The aim is to find the share of La replaced by Y that gives LaN (rock salt) a volume per atom of 16.662 Å³, within 0.200 Å³. This is worked out with a series of calculations using AM05 in VASP. The possible settings are 0, 25, 50, 75 and 100 %. Runs at other values are not an option.

The search opens at 0 %, with a result of 18.089 Å³.

The opening run sat at one end of the range of settings, and its value was too high. With only one direction left to explore, we move to 50 %, which produces 16.270 Å³.

The target lies between the results at 0 % and 50 %, so the next run is at 25 %, in between. It gives 17.179 Å³.

Neither 25 % nor 50 % works. These neighbouring settings give results on either side of the target of 16.662 Å³, but both fall outside the tolerance. The best we can do is 50 %, which gives 16.270 Å³, while a straight line between the two results crosses the target at about 39 %.